### How I found the strain along [100] under uniaxial stress for a chosen volume per atom in GaInTe2 (I4/mcm)

To find the strain along [100] under uniaxial stress that brings the volume per atom of GaInTe2 (I4/mcm) to 28.27 Å³ (within 0.01 Å³), I ran a series of PBEsol calculations in the unnamed plane-wave code. Keep in mind that I can only compute at -1.5, -1, -0.5 and 0 %.

My first run was at 0 %, which gives 28.50 Å³.

At this point the value is too high. Since stretching a crystal usually gives it more volume, I moved to -1 %, which gave 28.35 Å³.

The straight line through the last two results hits the target around -1.53 %. The closest setting is -1.5 %, and that gives 28.28 Å³.

That is within the tolerance, so I stopped there.